Finding the biaxial strain in the (100) plane that gives Pb4TeSe3 (C2/m) a chosen volume per atom

This section finds the biaxial strain in the (100) plane at which the volume per atom of Pb4TeSe3 (C2/m) comes to 30.00 Å³, within 0.03 Å³, using calculations with PBEsol in VASP 6.6.1. Calculations are available only at -0.75, 0, +0.75 and +1.5 %.

The search begins at 0 %, which gives 29.60 Å³. So far the value is too low. It is known that stretching a crystal usually gives it more volume, and this points to +1.5 % as the next setting. The calculation there gives 29.99 Å³. Since the value is now within the tolerance, no further runs are needed. The search took two runs in all.